Calculations with MS2 in VASP are used to find a pressure for CeO2 (fluorite). At that setting, the density should equal 7.423 g/cm³ within 0.010 g/cm³. The choice of setting is limited. A run can be made at 0, 2, 4 and 6 GPa only.

The first setting is 0 GPa. It gives 7.205 g/cm³. The current value is too low. We recall that pressure raises the density. This points to 4 GPa as the next setting, and the calculation gives 7.348 g/cm³. A straight line through the last two runs reaches the target at about 6.1 GPa. The nearest available setting is 6 GPa. It gives 7.417 g/cm³. The target of 7.423 g/cm³ is thus met. The search required three runs.